Finding the biaxial strain in the (010) plane at which W3MoSe4S4 (Pmm2) reaches a target mean nearest-neighbour distance

Calculations with GFN1-xTB in tblite are used to locate the biaxial strain in the (010) plane at which W3MoSe4S4 (Pmm2) has a mean nearest-neighbour distance of 2.465 Å, within 0.001 Å. Calculations are available only at -2, -1, 0, +1 and +2 %.

The first run, at 0 %, gives 2.471 Å. So far the value is too high. It is known that stretching a crystal usually moves its atoms apart. The next run accordingly used -2 % and obtained 2.459 Å. A straight line through the previous two results crosses the target at about -1.0 %. Taking the nearest available setting, -1 %, yields 2.465 Å. The value falls within the tolerance, which ends the search after three runs.